The target was a band gap of 0.46 eV, within 0.01 eV, for Sn5Se7S3 (Cm), to be reached by choosing the shear strain between [010] and [100]. The calculations were done with PBE+D3(BJ) in GPAW 26.7.0. Only 0, +2.25, +4.5 and +6.75 % were available as settings for the runs.

The starting point was 0 %, where the value came out as 0.59 eV. Starting from an extreme setting gave a value that was too high. With every remaining setting on one side, +4.5 % was tried next, and the result was 0.46 eV. This met the target: at +4.5 % the value was 0.46 eV, after two runs in all.